This search covers 11 crystals that contain hafnium. The goal is a Debye temperature of 608.74 K within 9.00 K, and we calculate candidates one at a time using HSE06 in the unnamed code. Below is the mean nearest-neighbour distance of each candidate, as found in earlier calculations.

| candidate | mean nearest-neighbour distance (Å) |
|---|---|
| HfTiO4 (I4_1md) | 1.9614 |
| HfMnIrGe (F-43m) | 2.6686 |
| HfMoSi (P-62m) | 2.6179 |
| HfTa3C4 (Pmmm) | 2.2301 |
| HfTa3CN3 (Pm-3m) | 2.2154 |
| HfZn2SiO6 (R3) | 1.8599 |
| HfV3Co4 (Im-3m) | 2.5938 |
| Hf3TiO8 (Immm) | 2.0107 |
| Hf3VCo4 (Im-3m) | 2.7192 |
| HfV3C4 (Pm-3m) | 2.1305 |
| HfZn3Al3 (R-3m) | 2.7976 |

Past results for crystals that contain hafnium point the way: a larger mean nearest-neighbour distance has mostly come with a lower Debye temperature, and the choice follows from that. We start with Hf3TiO8, which gives a Debye temperature of 533.46 K. Below the target. HfZn2SiO6 has a smaller mean nearest-neighbour distance, 1.8599 Å, and gives 610.50 K. That meets the target: HfZn2SiO6 gives 610.50 K, close enough to 608.74 K. This took two runs.